Using EAM in LAMMPS 22 Jul 2025, we look for the strain along [001] under uniaxial stress at which the mean nearest-neighbour distance of FeNi3 (Cu3Au type) equals 2.4392 Å to within 0.0006 Å. Keep in mind that calculations are available only at 0, +0.5, +1 and +1.5 %, so the answer has to be one of these settings.

A first run at 0 % gives 2.4475 Å.

Result of the first run, at an extreme setting: too high. Settings on one side are therefore excluded, and +0.5 % is run next. It gives 2.4431 Å.

A linear estimate from the last two points puts the target near +0.94 %. We take the closest setting, +1 %, and obtain 2.4390 Å.

The result lies within the tolerance, and we are done.